Screening crystals that contain sulfur by minimum direct gap

The question is which of 13 crystals that contain sulfur has a minimum direct gap of 2.9 eV, to within 0.1 eV. We answer it with GLLB-SC calculations in GPAW, one candidate at a time. A relaxation with PBE+D3(BJ) provides the crystal structures used here.

Each candidate's mean atomic mass, known in advance, appears in the table below.

| candidate | structure | mean atomic mass (u) |
|---|---|---|
| In2SeS | R3m | 85 |
| W4SeS7 | Pm | 87 |
| W3MoSe5S3 | P3m1 | 95 |
| CdPbSeS | P3m1 | 108 |
| As2S3 | P-1 | 49 |
| ZrHfS4 | C2/m | 66 |
| BiSb3Te3S3 | Cm | 105 |
| MoSeS | R3m | 69 |
| SiS2 | Ibam | 31 |
| Bi2Sb2Te3S3 | Cm | 114 |
| W2SeS3 | P2/m | 90 |
| Sb4SeS5 | Cm | 73 |
| Pt2Sn2SeS7 | P3m1 | 78 |

For crystals that contain sulfur, earlier results link a higher mean atomic mass to a smaller minimum direct gap in most cases, which directs the search.

The first candidate, MoSeS, gives 1.9 eV.

To bring the value up, we select As2S3, whose mean atomic mass of 49 u is lower, and obtain 2.9 eV.

This crystal is the one sought, and the search ends.